The task is to find, among 13 crystals of space group I-42d, one with a minimum direct gap of 0.8 eV within 0.1 eV. Each candidate is calculated in turn with PBE in VASP. Earlier calculations give the following values of mean nearest-neighbour distance for the candidates.

```
candidate  mean nearest-neighbour distance (Å)
ScCuSe2                                 2.4946
AlCuTe2                                 2.6192
GeSe2                                   2.4024
SnSe2                                   2.5771
Sc2CdS4                                 2.5658
LiCuH2                                  1.7325
MgHfN2                                  2.0812
SiSe2                                   2.3119
MgSiSb2                                 2.6718
LiBO2                                   1.6129
MgHfAs2                                 2.6103
MgSiN2                                  1.8490
LiInSe2                                 2.5861
```

Among crystals of space group I-42d, a larger mean nearest-neighbour distance has mostly gone with a smaller minimum direct gap in earlier results, so the search uses this as a guide.

The first candidate is SnSe2, with a minimum direct gap of 1.3 eV. The result lies above the target, so MgSiSb2, whose mean nearest-neighbour distance is larger at 2.6718 Å, is tried. It gives 0.8 eV. Since this result meets the target within the tolerance, this crystal is the answer.